Selecting from crystals of space group P3m1 on the basis of band gap

This study searches 8 crystals of space group P3m1 for a band gap of 2.623 eV within 0.100 eV. Each candidate is evaluated in turn with MS1 as implemented in VASP 6.6.1.

The table below gives the mean nearest-neighbour distance of each candidate, taken from previous calculations.

```
candidate   mean nearest-neighbour distance (Å)
ZnBeTeSe                                 2.3496
MgCdS2                                   2.4838
Al6SbAs3P2                               2.4460
MgZn3S4                                  2.3582
In6SbAs3P2                               2.6305
BeCdTeSe                                 2.3963
YBiO3                                    2.3170
Ga6SbAs3P2                               2.4334
```

For crystals of space group P3m1, earlier data suggest that the band gap is mostly smaller where the mean nearest-neighbour distance is larger, which is used to direct the search. ZnBeTeSe is calculated first and gives 1.774 eV. Since the result lies below the target, the next candidate should have a smaller mean nearest-neighbour distance. The choice is YBiO3 (2.3170 Å), giving 2.676 eV. The target is reproduced within the tolerance, and this crystal is accordingly selected.